Aim of this series: the pressure giving Co2Ni2GePb (P3m1) a lattice parameter a of 4.0130 Å within 0.0020 Å, found from runs with PBEsol in VASP. The runs were limited to 0, 2.5, 5 and 10 GPa. No other settings were possible.

The series began at 10 GPa, with a result of 3.9803 Å. Result too low. Because pressure usually shortens the lattice parameters, the search moved to 2.5 GPa, which returned 4.0116 Å. The run at 2.5 GPa gave 4.0116 Å, which met the target of 4.0130 Å. This took two runs.